Calculations with PBEsol in the unnamed code were used to find the strain along [001] under uniaxial stress that brings the volume per atom of InAs (zinc blende) to 28.16 Å³ within 0.02 Å³. The computed settings are restricted to -2.4, -1.2, 0, +1.2 and +2.4 %.

Starting at 0 %, the calculation gives 28.20 Å³. Because stretching a crystal usually gives it more volume and the present value is too high, setting -2.4 % was taken next. It gave 28.02 Å³.

With the target between the values at -2.4 % and 0 %, the next setting is -1.2 %. The result is 28.11 Å³. Between the adjacent settings -1.2 % and 0 % the result passes the target of 28.16 Å³, but at neither setting is it within the tolerance. The best available setting is 0 % (28.20 Å³). Interpolating linearly gives approximately -0.5 %.